### Au2Bi (cubic Laves): setting the mean nearest-neighbour distance by pressure

The question is which pressure brings the mean nearest-neighbour distance of Au2Bi (cubic Laves) to 2.952 Å, within 0.002 Å. Calculations with PET-OMAD-S in UPET 0.3.1 answer it. Runs are possible only at 0, 2, 4 and 6 GPa.

The first run, at 0 GPa, gives 2.967 Å.

The value so far is too high. It is known that pressure usually brings the atoms closer together. This points to 2 GPa. The run there gave 2.951 Å.

This meets the target of 2.952 Å within the tolerance. The search stops after two runs.